Which strain along [001] under uniaxial stress gives TiN (rock salt) the uniaxial stress we want?

For TiN (rock salt), which strain along [001] under uniaxial stress gives a uniaxial stress of 7.11 GPa, within 2.00 GPa? I find out by running r2SCAN calculations in VASP 6.6.1. Keep in mind that the calculations cover just -3, -1.5, +1.5 and +3 %. Values in between were not computed.

I begin with +3 %, which yields 14.03 GPa.

The current result is too high. I use the fact that more stretching needs more tensile stress to choose the side, and run +1.5 %. The result is 7.34 GPa.

This is within the tolerance of the target, so I stop here after two runs.